The aim is a volume per atom of 11.00 Å³ for ZrNbMo2N4 (P2/m), within 0.02 Å³, and the biaxial strain in the (001) plane needed for it is determined by calculation (PET-OMat-S, UPET). The runs are limited to -1.5, -0.75, 0, +0.75 and +1.5 %, and no other settings can be calculated.

A first run was made at 0 %, giving 10.88 Å³. It is known that stretching a crystal usually gives it more volume. As the current value is too low, +1.5 % is chosen for the next run, and a value of 11.11 Å³ is obtained. The linear estimate based on the last two runs is about +0.78 %. Since +0.75 % is the nearest available setting, it was chosen, giving 11.00 Å³. As the target is reached within the tolerance, the search is stopped. Three runs were made in all.

All runs described above are listed below in the order in which they were carried out.

| strain (%) | volume per atom (Å³) |
|---|---|
| 0 | 10.88 |
| 1.5 | 11.11 |
| 0.75 | 11.00 |